### The mean nearest-neighbour distance of Ga3As2P (Cc) as a function of biaxial strain in the (010) plane

We look for the biaxial strain in the (010) plane that brings the mean nearest-neighbour distance of Ga3As2P (Cc) to 2.3968 Å, to within 0.0010 Å, calculating with LDA in GPAW. Calculations were possible only at 0, +0.75, +1.5 and +2.25 %.

The search begins at 0 %, with a result of 2.3835 Å. The value so far is too low. Since stretching a crystal usually moves its atoms apart, the next setting should lie on the side that corrects this, so we try +0.75 %, which gives 2.3907 Å.

Going by a straight line through the last two runs, the target lies at about +1.39 %. So the next run is at +1.5 %, the nearest possible setting, which gives 2.3968 Å. This run, at +1.5 %, gives 2.3968 Å and meets the target, so we stop after three runs.

The runs discussed so far are summarised below in the order in which they were performed.

```
strain (%),mean nearest-neighbour distance (Å)
0,2.3835
0.75,2.3907
1.5,2.3968
```